# Finding the biaxial strain in the (100) plane that gives ZnCdSi2As4 (I-4) a chosen volume per atom

Our task is to find the biaxial strain in the (100) plane for which the volume per atom of ZnCdSi2As4 (I-4) comes to 22.839 Å³, allowing a deviation of 0.050 Å³. The calculations are done with r2SCAN in the unnamed code. Keep in mind that the search is limited to the settings -1, 0, +1 and +2 %, because runs can only be carried out at these.

A first run at +2 % returns 23.165 Å³. The result so far is too high. Since stretching a crystal usually gives it more volume, the next setting should lie on the side that corrects this, so we ran +1 %, which gave 22.935 Å³.

We moved in the right direction but stopped short of the target. Going on to -1 % gives 22.456 Å³. The target lies between the results at -1 % and +1 %, so we next try 0 %, which lies between them. It gives 22.697 Å³. We were not able to reach the target within the tolerance. It lies between the results for 0 % and +1 %, two neighbouring settings, and no setting exists between them. The best we can report is +1 %, with 22.935 Å³. A linear estimate places the target of 22.839 Å³ at about +0.6 %.